The mean nearest-neighbour distance of W (bcc) depends on the pressure. We look for the pressure at which it equals 2.739 Å, within 0.001 Å. All runs use PBE in GPAW. Runs are possible only at the settings 0, 3, 6 and 9 GPa.

At 0 GPa, the calculation gives 2.756 Å.
The value so far is too high. We know that pressure usually brings the atoms closer together. This tells us which side to search. The next setting is 6 GPa, and it gives 2.739 Å.
The tolerance is met. The search took two runs.